Which biaxial strain in the (0001) plane gives La (hcp) the density of states near the Fermi level we want

I search for the biaxial strain in the (0001) plane that gives La (hcp) a density of states near the Fermi level of 2.026 states/eV per atom, within 0.004 states/eV per atom. The runs use PBEsol+SOC in GPAW. The geometries are those relaxed with r2SCAN, a separate step with another method. Keep in mind that the setup allows -0.8, 0, +0.8 and +1.6 % and nothing else.

I start at 0 % and get 1.967 states/eV per atom. Too low so far, and one point does not show which way to move. A second run at -0.8 % gives 1.946 states/eV per atom. Drawing a straight line through the last two results, I expect the target near +2.25 %. I run the nearest available setting, +1.6 %, and get 2.027 states/eV per atom. This lies within the tolerance, so I stop the search.